Si2Ge2SnC (P3m1): finding the pressure that gives a wanted lattice parameter a

At what pressure does the lattice parameter a of Si2Ge2SnC (P3m1) reach 3.66 Å, within 0.01 Å? Calculations with r2SCAN in GPAW 26.7.0 were used to find out. Bear in mind that we can only look at 0, 5, 10 and 15 GPa, since those are the settings for which runs can be done here.

Starting from 0 GPa, the first result is 3.80 Å. The value so far is too high. Since pressure usually shortens the lattice parameters, the next setting to try is 5 GPa, which gives 3.72 Å. A straight line through the last two runs reaches the target at about 8.8 GPa. The nearest available setting is 10 GPa, which gives 3.66 Å. That is close enough to the target of 3.66 Å, and the search ends.